Find the biaxial strain in the (001) plane for which the minimum optical phonon frequency of ZrO2 (P4_2/nmc) equals 129.16 cm⁻¹, within 2.00 cm⁻¹. The calculations use PBEsol and run in Quantum ESPRESSO 7.5. The allowed settings are -1.5, -1, -0.5 and 0 %. We cannot run a calculation at any other setting.

We start at 0 %. The result is 115.06 cm⁻¹.

Step 2. The value from the first run is too low. That run used an end setting, so all remaining settings lie on one side of it. We take −1 % next. The result is 133.78 cm⁻¹.

The results at −1 % and 0 % lie on either side of the target. We try −0.5 %, which lies between them. The result is 124.88 cm⁻¹.

Compare the neighbouring settings −1 % and −0.5 %. One result lies above 129.16 cm⁻¹ and one below. Neither is within the tolerance, so no setting fits. The nearer result belongs to −0.5 %: 124.88 cm⁻¹. A straight line between them meets the target at about −0.74 %.